# Finding a crystal with the wanted substitution energy among germanium-doped crystals

I looked for a crystal among 10 germanium-doped crystals with a substitution energy of 4.408 eV, give or take 0.040 eV. Each candidate was calculated in turn with PBE+D3(BJ) in the unnamed code. Earlier calculations already give the distance to the site's neighbours for all candidates. Here they are:

```
candidate,crystal structure,defect,mean distance to neighbours (Å)
SbAs7,Pm,"Ge-doped, cell of 32 atoms",2.5664
GaS,R-3m,"Ge-doped, +2.4% biaxial strain in the (0001) plane, cell of 28 atoms",2.4801
SbI3,R-3,"Ge-doped, −0.5% biaxial strain in the (0001) plane, cell of 32 atoms",2.9094
Al4Se3S,P3m1,"Ge-doped, cell of 32 atoms",2.4981
Ga8Se7S,Cm,"Ge-doped, cell of 32 atoms",2.5026
Al3Tl3TeSe5,Cm,"Ge-doped, cell of 36 atoms",2.7101
AsPO4,Pnma,"Ge-doped, cell of 48 atoms",1.7673
GaIn3Te2Se2,P3m1,"Ge-doped, cell of 32 atoms",2.7406
InSe,R3m,"Ge-doped, cell of 28 atoms",2.6323
Ga4Te2SeS,P3m1,"Ge-doped, cell of 32 atoms",2.6182
```

The choice follows a trend seen earlier among germanium-doped crystals, where a larger distance to the site's neighbours mostly goes with a lower substitution energy.

The first candidate is Ge-doped Ga8Se7S, and its substitution energy comes out as 1.556 eV. Below the target, so I went to a smaller distance to the site's neighbours. Ge-doped AsPO4 (1.7673 Å) gives 4.405 eV. This crystal is the match, and the search is finished after two runs.